This section searches for the strain along [010] under uniaxial stress at which Hf3PbSe8 (Cmmm) has a volume per atom of 28.33 Å³, within 0.03 Å³. The runs use SevenNet-l3i5 in SevenNet. The data set covers -1.5, -0.75, 0, +0.75 and +1.5 % and no intermediate settings.

First, at 0 %: 28.21 Å³.

So far the result is too low, and stretching a crystal usually gives it more volume. This points to +0.75 % as the next setting. It gives 28.33 Å³. This is within the tolerance, so the search ends here.